### Tuning the density of GaIn3As3P (Pm) through the share of In replaced by Al

Calculations with PBEsol in VASP are used to find the share of In replaced by Al at which GaIn3As3P (Pm) has a density of 3.76 g/cm³, to within 0.08 g/cm³. At settings other than 0, 33.3, 50, 83.3 and 100 %, no runs could be done.

At 33.3 %, the first calculation gives 4.89 g/cm³. The value is too high. Since a single run does not show the direction, a second run follows at 83.3 %, giving 4.10 g/cm³. The last step was in the right direction but too short. Continuing to 100 % gives 3.80 g/cm³. The difference from the target is within the tolerance, and the search was complete after three runs.